This section records a search among 11 crystals of three elements for one with a Young's modulus of 41.17 GPa, with a tolerance of 8.00 GPa. Candidates are calculated one after another with LDA using Quantum ESPRESSO 7.5. Values of the mean nearest-neighbour distance for all candidates, obtained in earlier calculations, are collected in the table below.

| candidate | mean nearest-neighbour distance (Å) |
|---|---|
| ZrPdGe (half-Heusler) | 2.618 |
| Ba2TeSe (P4/mmm) | 3.349 |
| Ba3Zn2Cd (P-3m1) | 3.417 |
| CaGeO3 (cubic perovskite) | 2.005 |
| Ca4SeO3 (Pm-3m) | 2.541 |
| SiSe2O6 (P2_1/c) | 1.726 |
| Al4As3P (P-43m) | 2.397 |
| Ta2PtW (P4/mmm) | 2.759 |
| ScNiAs (half-Heusler) | 2.469 |
| Li4I3Br (Pm-3m) | 2.850 |
| LaSc3B (Pm-3m) | 2.567 |

In earlier results for crystals of three elements, a lower Young's modulus was mostly found where the mean nearest-neighbour distance was larger. This relation, limited to crystals of three elements, is used to select candidates.

For CaGeO3, the first candidate, the Young's modulus comes out at 331.92 GPa.

Too high, so the search moves to a larger mean nearest-neighbour distance. Ba3Zn2Cd, at 3.417 Å, yields 42.72 GPa.

Being within the tolerance, this crystal satisfies the search, and no further candidates are examined.